## Which of the crystals of space group Pmm2 meets a target maximum zone-centre phonon frequency without LO shift?

This study searches 15 crystals of space group Pmm2 for a maximum zone-centre phonon frequency without LO shift of 363.3 cm⁻¹ within 6.0 cm⁻¹. Each candidate is evaluated in turn with GFN1-xTB as implemented in tblite.

The table below lists the previously known mean atomic mass of each candidate.

```
candidate   mean atomic mass (u)
Al3GaSbAs3                  62.1
Al7GaAs4P4                  42.6
Si3Sn4Pb                    95.8
Al3SbAsP3                   46.3
Ga3InSbN3                   61.0
TiMo3Se8                    80.6
B3SbN4                      26.3
Al4AsP3                     34.5
Al8BiAs7                    59.3
Al3In3AsP5                  54.6
Al8AsP7                     31.7
Si3Ge4Sn                    61.7
Si2GeSn                     61.9
SiGeSn2                     84.5
Si2Ge3Sn3                   78.8
```

Previous results for crystals of space group Pmm2 reveal an inverse correlation: those with a higher mean atomic mass mostly exhibit a lower maximum zone-centre phonon frequency without LO shift. This informs the order of evaluation.

1. Ga3InSbN3 is calculated first and gives 495.6 cm⁻¹.
2. Since the result lies above the target, the next candidate should have a higher mean atomic mass. The choice is Al3GaSbAs3 (62.1 u), giving 373.9 cm⁻¹.
3. The result is above the target, so TiMo3Se8, with a higher mean atomic mass of 80.6 u, is calculated next and gives 285.4 cm⁻¹.
4. As this falls short of the target, a crystal with a lower mean atomic mass is chosen next: Si2Ge3Sn3, with 78.8 u, which gives 362.7 cm⁻¹.

As this matches the target within the tolerance, the crystal sought has been found and the search terminates.